Search over biaxial strain in the (100) plane for CsSrCl3 (Cmcm). Goal: density 3.24 g/cm³ ± 0.01 g/cm³. Each run uses SevenNet-l3i5+D3(BJ) in SevenNet. Runs are available only at -0.75, 0, +0.75 and +1.5 %.

Run 1 at 0 % yields 3.20 g/cm³. The value is too low. Since stretching a crystal usually lowers its density, the next setting is -0.75 %, which gives 3.23 g/cm³. This is within tolerance. The search ends.